At which biaxial strain in its plane does the mean nearest-neighbour distance of WS2 (single layer) come to 2.428 Å, within 0.001 Å? We settle this by calculations with PBE in CP2K 2026.2. Calculations are available only at the following settings: 0, +1, +2 and +3 %.

At 0 %, the first run gives 2.414 Å. The value so far is too low. Since stretching a crystal usually moves its atoms apart, the next setting to try is +1 %, which gives 2.421 Å. A linear estimate from the last two points puts the target near +2.0 %, so we run at +2 %, the closest setting, and obtain 2.428 Å. This is within the tolerance, so the search ends here after three runs.